Setting the biaxial strain in the (0001) plane to obtain a given effective hole mass for LiNbS3 (R3c)

Calculations with r2SCAN in the unnamed plane-wave code locate the biaxial strain in the (0001) plane at which the effective hole mass of LiNbS3 (R3c) comes to 0.68 mₑ, accepting a deviation of 0.01 mₑ. We compute this quantity only at -4.5, -3, -1.5 and 0 %.

Starting at 0 %, we obtain a value of 0.82 mₑ. Because the first run sits at an extreme setting and its value exceeds the target, every remaining candidate lies on one side. The next run uses -1.5 % and yields 0.74 mₑ. A linear estimate from the last two runs puts the target near -2.6 %, so we run at -3 %, the closest available setting, and obtain 0.68 mₑ. This run satisfies the tolerance and completes the search.